For CdBi2S4 (I-42d), the volume per atom depends on the pressure. Runs with PET-OMat-S in UPET are used to find where it equals 20.992 Å³, within 0.200 Å³. Runs are possible at 0, 2, 4, 6 and 8 GPa and at no other setting.

At 0 GPa, the calculation yields 27.051 Å³.
The value so far is too high. It is known that pressure lowers the volume per atom. The next setting is therefore 4 GPa, on the side this points to. It gives 24.396 Å³.
A straight line through the last two runs reaches the target at about 9.1 GPa. The nearest available setting is 8 GPa, and it gives 20.427 Å³.
The target is enclosed by the runs at 4 GPa and 8 GPa. At 6 GPa, inside that range, the value is 20.894 Å³.
The tolerance is satisfied. The search therefore ends.
Interpolation puts the setting for exactly 20.992 Å³ at about 5.94 GPa.